The aim is the biaxial strain in the (001) plane at which the density of CrPO4 (Cmcm) comes to 4.041 g/cm³, within 0.010 g/cm³. The runs use PBEsol in VASP 6.6.1. No setting other than -3, -1.5, 0, +1.5 and +3 % can be run.

Run one, at −3 %: 4.110 g/cm³.
The current value is too high, and stretching a crystal usually lowers its density. This points to 0 % as the next setting. It gives 3.973 g/cm³.
A straight line through the last two runs reaches the target at about −1.5 %. The nearest available setting, −1.5 %, gives 4.040 g/cm³.
With 4.040 g/cm³ at −1.5 %, the target is met after three runs.